For BN (P6_3/mmc), we look for the pressure that gives a band gap of 3.29 eV within 0.02 eV, using rev-vdW-DF2 calculations in VASP 6.6.1. We restrict the calculations to the settings 0, 1.5, 3 and 4.5 GPa, since the setup admits no others.

We begin with a run at 3 GPa. It gives 3.15 eV.
Too low. A single run gives no direction, so we add a run at 1.5 GPa, which yields 3.30 eV.
The target is met at 1.5 GPa, with 3.30 eV. In total we use two runs.